On the pressure required for a given density of states near the Fermi level of KPrH2 (P-3m1)

For KPrH2 (P-3m1), the pressure is sought at which the density of states near the Fermi level comes to 1.865 states/eV per atom, within 0.005 states/eV per atom. Each run is a calculation with PBEsol in the unnamed plane-wave code. The set of settings at which calculations were possible is limited to 0, 1.5, 3 and 4.5 GPa.

The starting point is 0 GPa, for which the calculation returns 1.940 states/eV per atom. A value that is too high at an extreme setting leaves only one direction open. Accordingly, 3 GPa was examined next, and it gave 1.864 states/eV per atom. The target is thus reached within the tolerance, and the search ends here. An interpolation between the runs places the exact value of 1.865 states/eV per atom at approximately 2.96 GPa.